**Finding the share of In replaced by Ga that gives InN (zinc blende) a chosen mean nearest-neighbour distance**

The aim is to find the share of In replaced by Ga at which InN (zinc blende) has a mean nearest-neighbour distance of 2.046 Å, within 0.010 Å. Method: PBE in the unnamed code. Runs are possible only at the following settings: 0, 25, 50, 75 and 100 %.

The search starts at 25 %, with a result of 2.067 Å. The result is too high, and a single run cannot tell which way to move. At 50 % it is 2.039 Å.

That result is close enough to 2.046 Å. The search stops after two runs. By interpolation, 2.046 Å itself corresponds to about 43.8 %.